### Choice of a crystal with a prescribed volume per atom from crystals that contain tantalum

I searched 11 crystals that contain tantalum for a volume per atom of 12.6 Å³ within 0.2 Å³. The volume per atom of each candidate was computed individually with r2SCAN in the unnamed plane-wave code. The mean atomic mass of each candidate is already known and is listed below.

```
candidate          mean atomic mass (u)
TaRh (P4/mmm)                       142
LiTaO3 (R3c)                         47
TaNi2Si2 (I4/mmm)                    71
K2TaNbO6 (Fm-3m)                     45
TaSi4C5 (P3m1)                       35
SrTaO3 (I4/mcm)                      63
TaMoSi2Ge2 (Amm2)                    80
Ti3TaSi4 (Pmm2)                      55
TaNb2CN2 (Amm2)                      68
TaIr (P4/mmm)                       187
TaP (rock salt)                     106
```

Earlier results show a tendency among crystals that contain tantalum: a higher mean atomic mass mostly goes with a larger volume per atom. This served as a guide for the choice.

A first calculation for Ti3TaSi4 gave 15.0 Å³.

With the result too high, a lower mean atomic mass was called for, and TaSi4C5 (35 u) came next, giving 11.1 Å³.

A straight line through the last two results put the target at a mean atomic mass of about 43 u. Of the remaining candidates, K2TaNbO6 came nearest (45 u) and gave 12.7 Å³.

With this result inside the tolerance, this crystal is the one sought, found after three runs.